## The band gap across crystals that contain selenium: finding a match to a target

Using PBE+D3(BJ) in VASP, we calculate the band gap of 11 crystals that contain selenium one at a time until one comes to 0.34 eV, within 0.08 eV. The geometries used here come from an earlier relaxation with PBE. The mean atomic mass is already known for every candidate and is listed below.

```json
[
  {"candidate": "KAg3Se2", "structure": "C2/m", "mean atomic mass (u)": 86.8},
  {"candidate": "Li3PSe4", "structure": "I-42m", "mean atomic mass (u)": 46.0},
  {"candidate": "Sn4Se5S3", "structure": "Cm", "mean atomic mass (u)": 80.5},
  {"candidate": "NaGaSe2", "structure": "I4/mcm", "mean atomic mass (u)": 62.7},
  {"candidate": "GaCuSe2", "structure": "I-42d", "mean atomic mass (u)": 72.8},
  {"candidate": "AgSnTeSe", "structure": "R3m", "mean atomic mass (u)": 108.3},
  {"candidate": "K3GaSe3", "structure": "P2_1/c", "mean atomic mass (u)": 60.6},
  {"candidate": "In2CuAgSe2S2", "structure": "P-4", "mean atomic mass (u)": 77.9},
  {"candidate": "Cd5Te2SeS2", "structure": "I-4m2", "mean atomic mass (u)": 96.0},
  {"candidate": "SnSeS", "structure": "Imma", "mean atomic mass (u)": 76.6},
  {"candidate": "Li3PSe3S", "structure": "Cm", "mean atomic mass (u)": 40.1}
]
```

We choose with a rule drawn from earlier results for crystals that contain selenium: a higher mean atomic mass mostly means a smaller band gap. Our first choice is Li3PSe4. Its band gap is 1.87 eV. The value exceeds the target, so we turn to a crystal with a higher mean atomic mass. For Sn4Se5S3, at 80.5 u, the result is 0.41 eV. The search is therefore over: this crystal meets the requirement.